Searching crystals of two elements for a target shear modulus

The task is to find, among 13 crystals of two elements, a crystal whose shear modulus is 88 GPa within 8 GPa. Each candidate is calculated in turn with PBEsol, using VASP 6.6.1. Previous calculations supply the volume per atom for all candidates. They are collected in the following table.

```json
[
  {"candidate": "TaMo2 (I4/mmm)", "volume per atom (Å³)": 16.03},
  {"candidate": "YGa (Cmcm)", "volume per atom (Å³)": 23.15},
  {"candidate": "SiC3 (Imm2)", "volume per atom (Å³)": 8.05},
  {"candidate": "TaSi2 (P6_222)", "volume per atom (Å³)": 14.32},
  {"candidate": "Co3Ni (Cu3Au type)", "volume per atom (Å³)": 10.38},
  {"candidate": "VAl3 (I4/mmm)", "volume per atom (Å³)": 14.42},
  {"candidate": "VN (NiAs type)", "volume per atom (Å³)": 8.43},
  {"candidate": "LiAg3 (Cu3Au type)", "volume per atom (Å³)": 15.92},
  {"candidate": "Sn3N4 (Fd-3m)", "volume per atom (Å³)": 13.21},
  {"candidate": "GaFe3 (Fm-3m)", "volume per atom (Å³)": 11.37},
  {"candidate": "Ni3Pb (Cu3Au type)", "volume per atom (Å³)": 13.18},
  {"candidate": "TaP2 (C2/m)", "volume per atom (Å³)": 15.58},
  {"candidate": "InP (WC type)", "volume per atom (Å³)": 21.05}
]
```

For crystals of two elements, earlier results link volume per atom and shear modulus: where the volume per atom is larger, the shear modulus is mostly lower. This trend guides the choice.

The calculation for TaP2, the first candidate, gives 120 GPa.

The result is too high. With a larger volume per atom of 16.03 Å³, TaMo2 is next and gives 116 GPa.

Too high, so we move to a larger volume per atom. For InP, with 21.05 Å³, the result is 26 GPa.

Outcome of the search: no crystal found. The guiding rule, applied to the data collected, narrows the volume per atom of the wanted crystal to the range from 16.03 Å³ to 21.05 Å³. No candidate left untried has a volume per atom inside it. Closest so far: TaMo2, at 116 GPa.